We search 11 crystals that contain oxygen for one with a band gap of 5.845 eV, allowing 0.200 eV either way. Each candidate is calculated on its own, with PBE+D4 in CP2K 2026.2. A different method, PBE, was used earlier to relax the crystal structures. The table below lists the mean atomic mass of each candidate, which we already know.

```
candidate	structure	mean atomic mass (u)
Al2O3	R-3c	20.4
Li2CO3	C2/m	12.3
MgZn2CdO4	Amm2	41.4
AgAu3As4O12	C2	59.5
Al6Cd4SO12	I-43m	36.3
Cs2Na2Sb2O5	Cm	57.8
Na3AuO2	R-3c	49.7
Cu7AgO4	C2/m	51.4
MgO	rock salt	20.2
Rb3AuO2	R-3c	80.9
SiO2	P6_3/mmc	20.0
```

Earlier results tell us something useful about crystals that contain oxygen: when the mean atomic mass is higher, the band gap is mostly smaller. This guides which candidate we pick.

First we calculate AgAu3As4O12 and get a band gap of 1.495 eV. The value is below the target. We move to a lower mean atomic mass and pick SiO2, with 20.0 u, which gives 6.092 eV. If we draw a straight line through the last two results, the target falls at a mean atomic mass of about 22.1 u. The closest remaining candidate is Al2O3 (20.4 u), which gives 5.765 eV. This is the one we were after, with the target of 5.845 eV met, and the search ends after three runs.